We sought the strain along the line at right angles to a shortest lattice vector under uniaxial stress at which the minimum direct gap of WMoS4 (single layer) reaches 2.178 eV within 0.007 eV, using HSE06 calculations in the unnamed code. The structures entering these calculations had been optimized with PBE. Calculations are available only at the following settings: -1.5, -0.75, 0, +0.75 and +1.5 %.

The search started at 0 % with a result of 2.209 eV.
The result is too high. Because one run does not reveal the trend, a further calculation at +0.75 % was carried out, giving 2.174 eV.
This lies within the tolerance of the target value, and the search therefore stops here.
The exact target of 2.178 eV corresponds, by interpolation between the runs, to about +0.664 %.